Screening films that contain oxygen for electron affinity

To find which of 14 films that contain oxygen has an electron affinity of 4.704 eV within 0.200 eV, candidates are calculated singly with PBEsol in SIESTA 5.4.2.

Below is the mean nearest-neighbour distance of each candidate, taken from earlier calculations.

| candidate | crystal structure | film | mean nearest-neighbour distance (Å) |
|---|---|---|---|
| Na3LiO2(111) | – | 13 Å, Li at the surface | 2.375 |
| Ba2TiO4(001) | I4/mmm | 20.2 Å | 2.192 |
| ZnO(10-10) | wurtzite | 5.6 Å | 1.885 |
| HfO2(010) | P2_1/c | 10.3 Å | 2.021 |
| ZnCdO2(11-20) | R3m | 5.0 Å | 1.956 |
| YClO(100) | P4/nmm | 3.9 Å | 2.371 |
| RbBrO3(11-20) | R3m | 9.2 Å | 1.955 |
| GaInO3(10-10) | P6_3/mmc | 5.7 Å | 1.971 |
| TiO2(100) | P4_2/mnm | 9.2 Å | 1.849 |
| CsReO4(001) | I4_1/amd | 14.7 Å | 1.956 |
| Hf3Sn2O10(100) | – | 9 Å, Sn at the surface | 2.088 |
| LiInO2(11-20) | R-3m | 4.8 Å | 2.031 |
| SrNiO2(001) | Cmcm | 7.4 Å | 2.010 |
| Nb2O5(010) | Pmmn | 13.0 Å | 1.876 |

Earlier data on films that contain oxygen show that the electron affinity is mostly smaller where the mean nearest-neighbour distance is larger. This holds for films that contain oxygen and directs the search.

The search starts with LiInO2(11-20), which gives 3.895 eV. Since the value is below the target, RbBrO3(11-20) is chosen for its smaller mean nearest-neighbour distance of 1.955 Å. Its result is 3.011 eV. The result for RbBrO3(11-20) moved away from the target, against the rule of thumb. So the mean nearest-neighbour distance is not all that counts, and the search goes on. With the value too low, the next candidate is TiO2(100), with a smaller mean nearest-neighbour distance (1.849 Å). It yields 5.192 eV. By a straight line through the two latest results, the target lies near a mean nearest-neighbour distance of 1.873 Å. The nearest remaining candidate is Nb2O5(010), with 1.876 Å, which gives 4.623 eV. Nb2O5(010) meets the target with 4.623 eV, after four runs.